Goal: a minimum direct gap of 2.19 eV for PbO (P4/nmm), within 0.03 eV, by choosing the number of layers. Method: rev-vdW-DF2, run in VASP. Runs are available only at 1, 2, 3 and 5 layers.

The search starts at 3 layers, which gives 2.05 eV. The value lies below the target. One point does not fix the direction. So we try 2 layers next, which gives 2.17 eV. That result is close enough to the target of 2.19 eV. The search stops here.